The aim was to identify the pressure at which NbB2 (P6/mmm) has a lattice parameter c of 3.2995 Å, within 0.0020 Å. To this end, PBE calculations were carried out with CP2K. Runs can be performed only at the settings 0, 2.5, 5 and 10 GPa, and no intermediate values are accessible.

The search was started at 0 GPa, where 3.3434 Å was found. The value obtained so far was too high. Since pressure usually shortens the lattice parameters, the search moved to 5 GPa, which gave 3.3207 Å. A linear estimate from the previous two runs suggests 9.7 GPa. Accordingly, 10 GPa was chosen as the nearest available setting, yielding 3.2998 Å. The target of 3.2995 Å is thus met within the tolerance, and the search was concluded after three runs.